The search covers 11 crystals that contain titanium, and ends when a candidate with a maximum zone-centre phonon frequency without LO shift of 310 cm⁻¹, within 20 cm⁻¹, is found. Each AM05 calculation is done in VASP. Earlier calculations give the following volume per atom for the candidates:

| candidate | structure | volume per atom (Å³) |
|---|---|---|
| TiRu2Mo | P4/mmm | 14.19 |
| TiAlCuIr | F-43m | 13.73 |
| Sr2TiPbO6 | P4/mmm | 13.71 |
| TiO2 | P4_2/mnm | 10.40 |
| TiSe2 | rutile | 21.97 |
| TiTaNb2 | P4mm | 17.32 |
| TiTaMo2 | P4mm | 15.89 |
| TiFe | CsCl type | 12.37 |
| TiN | rock salt | 9.30 |
| TiGe2SnO6 | P4/mmm | 12.19 |
| TiNiSb | half-Heusler | 16.83 |

Candidates are picked using a trend seen in earlier results for crystals that contain titanium, where a larger volume per atom mostly goes with a lower maximum zone-centre phonon frequency without LO shift. The search starts with TiNiSb, which gives 228 cm⁻¹. Too low, so TiTaMo2 is chosen next for its smaller volume per atom of 15.89 Å³. Its result is 284 cm⁻¹. The last two results, joined by a straight line, reach the target at a volume per atom of approximately 15.45 Å³. The next candidate is therefore TiRu2Mo (14.19 Å³), giving 285 cm⁻¹. Since this lies below the target, the next candidate is TiAlCuIr, with a smaller volume per atom of 13.73 Å³. It gives 309 cm⁻¹. With this result the crystal sought has been found, and the search ends.